To find the strain along [11-20] under uniaxial stress that brings the transverse strain of LiTaO3 (R3c) to 0.388 % (within 0.040 %), a series of PET-MAD-S 1.6 calculations was run in UPET 0.3.1. Runs are available only at -2, -1, +1 and +2 %.

Starting at −1 % yields 0.197 %. At this stage the value is too low. Given that a crystal that is stretched in one direction usually shrinks across it, −2 % is the setting to try. It returns 0.408 %. The result meets the target (0.388 %) within tolerance. Search complete.